## Matching a chosen mean nearest-neighbour distance among crystals of 5 elements: a worked exercise

The task is to find, among 13 crystals of 5 elements, a crystal with a mean nearest-neighbour distance of 2.2081 Å, within 0.0200 Å. The mean nearest-neighbour distance is computed for one candidate after another, using SevenNet-l3i5 in SevenNet. The following table lists the mean atomic mass of each candidate, which is known beforehand.

```
candidate      structure  mean atomic mass (u)
Co3Ni3Sn4Te3S         Cm                 88.76
K4NbVAg2S8          F222                 48.28
MgZnCd2S2O2         Amm2                 51.33
SrLi2TaNbO7         Cmmm                 40.61
BaSrZrTiO6         F-43m                 46.00
Ti2TaMoCN3          P3m1                 53.33
BaZrNbPbO6          Pmm2                 62.47
Sr4Fe2NiPtO12     I4/mmm                 45.40
HfTiInCuO6            R3                 50.07
Zn2Al2GaInO8        C2/m                 35.52
KZnCO3F            P-6m2                 26.21
MnFe5Co2NiPt          Pm                 70.58
Ba2CaZrHf2O9        Amm2                 60.46
```

For crystals of 5 elements, earlier results link the mean atomic mass to the mean nearest-neighbour distance. A higher mean atomic mass mostly comes with a larger mean nearest-neighbour distance. The search follows this trend.

1. First we take MnFe5Co2NiPt. Its mean nearest-neighbour distance is 2.4003 Å.
2. The result exceeds the target. The next candidate should have a lower mean atomic mass. We take Ba2CaZrHf2O9, whose mean atomic mass is 60.46 u, and obtain 2.2060 Å.

This is within the tolerance. So this crystal is the one we were looking for.